### Data on Si13Ge (R3m): minimum direct gap versus biaxial strain in the (0001) plane

At which biaxial strain in the (0001) plane does the minimum direct gap of Si13Ge (R3m) come to 0.86 eV, within 0.04 eV? The question was answered with PBE calculations carried out in VASP. Runs are available at -2, -1, 0, +1 and +2 % and at no other settings, which means the setting in question can only be one of these.

At 0 %, the first value obtained is 1.34 eV. Being too high, this value calls for a second run to settle the direction, made at -1 % and giving 1.49 eV. Having gone the wrong way, the search continues on the other side, at +1 %, with a result of 1.12 eV. Drawing a straight line through the two most recent points puts the target at roughly +2.4 %, and the run at +2 %, the nearest available setting, yields 0.87 eV. This satisfies the tolerance, and the search is complete.

The table below lists every run described above, in the order in which it was carried out.

```
strain (%)  minimum direct gap (eV)
0                              1.34
-1                             1.49
1                              1.12
2                              0.87
```